This entry searches for the thickness of a film with (100) faces at which the mean nearest-neighbour distance of ZrSi (Pnma) is 2.574 Å, allowing 0.002 Å. PET-OMAD-S calculations in UPET supply the values. The calculations can be set up at 3.5, 7, 10.5 and 14 Å, and at no other settings.

The run at 7 Å comes out at 2.562 Å.

This is below the target. To see how the value responds, I run at 14 Å as well and get 2.574 Å. This lies within the tolerance of the target, so the search ends here.